**Tuning the density of Al3Ni (R-3m) through the biaxial strain in the (0001) plane**

Using CHGNet 0.3.0 in the chgnet package, we seek the biaxial strain in the (0001) plane for which the density of Al3Ni (R-3m) comes to 4.038 g/cm³, allowing a tolerance of 0.005 g/cm³. Only the settings -1.5, -0.75, 0, +0.75 and +1.5 % were available for the calculations, and any answer must be drawn from them.

A first calculation at -1.5 % gives 4.088 g/cm³. The value so far was too high. Because stretching a crystal usually lowers its density, the next run used 0 %, which gave 4.035 g/cm³. This meets the target of 4.038 g/cm³ within the tolerance, and the search stops.